### Finding the biaxial strain in the (11-20) plane that gives HfMo2N3 (P6_3/mmc) a chosen density

For HfMo2N3 (P6_3/mmc), we look for the biaxial strain in the (11-20) plane at which the density comes to 10.445 g/cm³, within 0.020 g/cm³. Each run is a calculation with PET-OMat-S in UPET 0.3.1. Calculations are available only at the following settings: 0, +1, +2 and +3 %.

The search begins at 0 %, where the result is 10.690 g/cm³.

The value so far is too high. Since stretching a crystal usually lowers its density, the next setting should lie on the side this indicates, so we try +2 %. It gives 10.439 g/cm³.

This lies close enough to the target, and we stop here.

By interpolation between the runs, we can estimate that exactly 10.445 g/cm³ is reached at about +1.95 %.